Using PBEsol+DMFT in w2dynamics 1.1.5 on the bands of Quantum ESPRESSO 7.5, we look for the strain along [110] under uniaxial stress that brings the band gap of BiFeO3 (P4mm) to 1.77 eV, allowing a tolerance of 0.01 eV. All calculations start from crystal structures that were first relaxed with r2SCAN+rVV10. The calculations assume a paramagnet at 600 K. Calculations are available only at the following settings: -1.2, 0, +1.2 and +2.4 %.

Starting at +1.2 %, the result is 1.83 eV. The value lies above the target. Since one run alone cannot show the direction, we try 0 % next and obtain 1.86 eV. Since the value moved in the wrong direction, we turn to +2.4 %, on the opposite side, which gives 1.78 eV. That result is close enough to the target, so no further runs are needed. In total the search took three runs.

The following table summarizes each of the runs described above, in order of execution.

| strain (%) | band gap (eV) |
|---|---|
| 1.2 | 1.83 |
| 0 | 1.86 |
| 2.4 | 1.78 |